Problem: which of 12 sheets that contain gallium has a minimum direct gap of 1.67 eV, within 0.03 eV? We calculate the minimum direct gap one candidate at a time, with PBE+D3(BJ) in GPAW 26.7.0. The table lists the mean nearest-neighbour distance of each candidate. These values come from earlier calculations.

```
candidate                         form  mean nearest-neighbour distance (Å)
GaTe              parallel, Te over Te                                2.564
Ta2GaBiSe8                    2 layers                                2.498
GaInS2             parallel, S over In                                2.447
Ga3InSe2S2                    2 layers                                2.421
Ga4TeSe2S                 single layer                                2.462
Ga2Te2ICl                     2 layers                                2.483
Ga2In4TeSe5               single layer                                2.598
LiGaCl4                       2 layers                                2.389
Ga3SeS2                       2 layers                                2.381
GaSbSe2S       turned 180°, Se over Sb                                2.625
Ga2SeS       parallel, S over a hollow                                2.419
Ga3InSe4                      2 layers                                2.497
```

Earlier results give us a guide for sheets that contain gallium. In them, the mean nearest-neighbour distance and the minimum direct gap mostly move in opposite directions. So a larger mean nearest-neighbour distance points to a smaller minimum direct gap. The first candidate is GaTe. Its minimum direct gap comes out as 1.55 eV. We are below the target. We therefore move to a smaller mean nearest-neighbour distance. The candidate Ta2GaBiSe8 has 2.498 Å and gives 0.80 eV. The rule of thumb fails for Ta2GaBiSe8. Its result lies further from the target. The mean nearest-neighbour distance is only a rough guide, and we continue. We are below the target. We therefore move to a smaller mean nearest-neighbour distance. The candidate Ga3SeS2 has 2.381 Å and gives 1.80 eV. We draw a straight line through the last two results. It reaches the target near a mean nearest-neighbour distance of 2.396 Å. The closest candidate left is LiGaCl4 (2.389 Å), which gives 3.24 eV. This is unexpected. The result for LiGaCl4 is further from the target, although its mean nearest-neighbour distance pointed the other way. Other factors besides the mean nearest-neighbour distance must matter. We carry on. We are above the target. We therefore move to a larger mean nearest-neighbour distance. The candidate Ga3InSe4 has 2.497 Å and gives 1.34 eV. From the last two points, a straight line predicts a mean nearest-neighbour distance of roughly 2.478 Å. The nearest remaining crystal is Ga2Te2ICl, with 2.483 Å. It yields 1.67 eV. This lies within the tolerance. The search therefore stops at this crystal.